This study searches for the biaxial strain in the (0001) plane that brings the mean nearest-neighbour distance of MoP (NiAs type) to 2.466 Å, to within 0.001 Å, using PET-OMat-S calculations in UPET 0.3.1. Only the settings -2, -1, 0, +1 and +2 % were available for the runs.

At 0 %, the first calculation gives a value of 2.463 Å. At this point the result is too low. It is known that stretching a crystal usually moves its atoms apart. This points the search toward +1 %, where the value is 2.468 Å. Both neighbouring settings, 0 % and +1 %, miss the tolerance, although the target of 2.466 Å lies between their results. The search therefore reports +1 % as the closest, with 2.468 Å. Interpolating linearly between the two results gives an estimate of about +0.6 %.